## Finding the strain along [0001] under uniaxial stress at which BiSb (R3m) has a given mean nearest-neighbour distance

We want the mean nearest-neighbour distance of BiSb (R3m) to be 2.972 Å, within 0.001 Å. The question is which strain along [0001] under uniaxial stress gives this. Calculations with LDA in GPAW 26.7.0 answer it. Only the following settings can be computed: 0, +1.5, +3 and +4.5 %.

First, a run at 0 %. This gives 2.977 Å. Since the first run sits at the end of the range and gives a value that is too high, only one direction is open. We try +3 %. This gives 2.972 Å. This value is close enough to the target of 2.972 Å. The search stops here.